Calculations with r2SCAN, performed in VASP 6.6.1, are used to determine the biaxial strain in the (001) plane at which Ti5SiN8 (F-43m) attains a mean nearest-neighbour distance of 1.899 Å, within 0.001 Å. No settings other than -2, -1, 0, +1 and +2 % are accessible to calculation.

The search begins at 0 %, where the result is 1.907 Å. At this stage the result was too high. It is known that stretching a crystal usually moves its atoms apart. Accordingly, the search moved to -1 %, where the calculated value was 1.899 Å. This satisfies the tolerance. In total the search comprised two runs.